# Crystals of space group I4/mmm screened by band gap

The aim is to find, among 10 crystals of space group I4/mmm, one with a band gap of 0.85 eV, within 0.10 eV. Candidates are calculated one after another with PBEsol+D3 in SIESTA. For each candidate, the mean nearest-neighbour distance is already known from previous calculations. The table lists these values.

```
candidate    mean nearest-neighbour distance (Å)
K2Li2I2O                                  2.2986
CaC2                                      1.7082
Li2Ag2I2O                                 2.2867
Na2Li2I2O                                 2.2802
Ba2GeO4                                   2.1537
Ba2Zn3As2O2                               2.4235
Ba4As2O                                   2.8674
InTe                                      2.9270
Ca2ZnCl2O2                                2.2973
CaSe2                                     2.6734
```

For crystals of space group I4/mmm, earlier results show that the band gap is mostly smaller where the mean nearest-neighbour distance is larger. This helps in choosing which candidate to try.

Ba2Zn3As2O2 is calculated first. The result is 0.34 eV.

Too low. The search moves to a smaller mean nearest-neighbour distance and takes Li2Ag2I2O (2.2867 Å). Its result is 0.87 eV.

This crystal meets the target, which ends the search after two runs.